This example shows how to search for the pressure that brings the lattice parameter a of CuAg2Sn (Pmn2_1) to 4.5129 Å, within 0.0090 Å. Each run is a PBEsol calculation in GPAW. We are limited to a fixed set of settings here, namely 0, 5, 10, 15 and 20 GPa, so no other values can be chosen.

Our first calculation is at 0 GPa. The result is 4.6222 Å.

So far the value is too high. Since pressure usually shortens the lattice parameters, the next setting to try is 10 GPa, which gives 4.5113 Å. This is near enough to 4.5129 Å, so we stop after two runs.